**Finding the number of layers that gives WS2 (P6_3/mmc) a chosen band gap**

The question is which number of layers brings the band gap of WS2 (P6_3/mmc) to 1.716 eV, within 0.040 eV. Runs with HSE06@PBE in GPAW 26.7.0 are used to find it. Structural relaxation preceded these calculations and was done with rev-vdW-DF2. Each calculation must use one of the settings 1, 2, 3 and 5 layers. Settings outside this list are not available.

At 5 layers, the result is 1.587 eV.
The first run was made at an extreme setting. Its result was too low. This left only the settings on one side as candidates. The next choice was 3 layers, which gave 1.736 eV.
The result meets the target of 1.716 eV within the tolerance. No further run is needed, and the search ends after two runs.